Steering the mean nearest-neighbour distance of Ti8C5 (R-3m) with the biaxial strain in the (0001) plane

Which biaxial strain in the (0001) plane puts the mean nearest-neighbour distance of Ti8C5 (R-3m) at 2.1106 Å, allowing 0.0010 Å either way? Runs with GFN1-xTB in tblite provide the answer. The calculations could be run only at -3.6, -2.4, -1.2 and 0 %.

We start at 0 %. The result is 2.1285 Å. So far the value is too high. Physics tells us that stretching a crystal usually moves its atoms apart. That points the search toward -1.2 %. The run there gives 2.1197 Å. Following a straight line through the last two points leads to about -2.4 %. The nearest setting on offer is -2.4 %, and it yields 2.1104 Å. That is within the tolerance, so the search ends here.